## The lattice parameter a of Si3N4 (P6_3/m) as a function of the pressure

A search was made for the pressure at which the lattice parameter a of Si3N4 (P6_3/m) equals 7.5832 Å to within 0.0060 Å, using CHGNet 0.3.0 as implemented in the chgnet package. Only the settings 0, 3, 6 and 9 GPa can be examined, as the runs are restricted to these values.

A first run at 0 GPa produces 7.6686 Å.

Because pressure usually shortens the lattice parameters, a result that is too high points to the side of the range where 3 GPa lies, and the run at that setting gave 7.6243 Å.

The straight line connecting the two latest results crosses the target at about 5.8 GPa, and the nearest available choice, 6 GPa, gives 7.5848 Å.

This lies within the tolerance, and the search ended there.